Search over pressure for the wanted minimum optical phonon frequency of LiBi (P4/mmm)

For LiBi (P4/mmm), we are looking for the pressure that gives a minimum optical phonon frequency of 199 cm⁻¹ within 2 cm⁻¹. Each run is a PBEsol calculation in VASP 6.6.1. Only 0, 1, 2 and 4 GPa are open to us as settings for the runs.

Starting from 0 GPa, we get 189 cm⁻¹.
A value that is too low from the very end of the range narrows things down to one side. Our next run therefore used 2 GPa, and it returned 205 cm⁻¹.
Drawing a straight line through the last two results puts the target near 1.2 GPa. We ran the closest available setting, 1 GPa, and got 195 cm⁻¹.
This search finds no suitable setting. The results for 1 GPa and 2 GPa, which are neighbours, enclose 199 cm⁻¹ without either falling inside the tolerance. 1 GPa gets closest, with 195 cm⁻¹, and a linear interpolation suggests about 1.4 GPa would be needed.